We want to find the biaxial strain in the (11-20) plane at which Al3Pd2 (P-3m1) has a strain normal to the plane of -2.488 %, give or take 0.300 %. To find it, we run PET-OMat-S in UPET. Runs exist for -3, -1.5, +1.5 and +3 %. Those are the only settings we can pick from.

We start at -1.5 % and get 1.224 %. The current value is too high. It is known that a crystal that is stretched in a plane usually gets thinner across it. Following that, the next setting is +3 %, with a result of -2.600 %. This is close enough to the target of -2.488 %, and we can stop.